We look for the biaxial strain in the (001) plane that brings the effective electron mass of KLaZr2O6 (I-42m) to 1.10 mₑ within 0.06 mₑ, calculating with PBEsol in SIESTA 5.4.2. Lattice and atomic positions were taken from an earlier relaxation carried out with r2SCAN. We can perform runs at -3.6, -2.4, -1.2 and 0 %, but at no other settings.

Starting at 0 %, the result is 2.53 mₑ.

The value obtained at the extreme setting used first is too high. This leaves only the settings on one side to be examined, beginning with -2.4 %, for which the calculation gives 1.27 mₑ.

The value moved toward the target but did not reach it. Going further, to -3.6 %, gives 1.11 mₑ.

With 1.11 mₑ, the run at -3.6 % meets the target. The answer is therefore -3.6 %, found after three runs.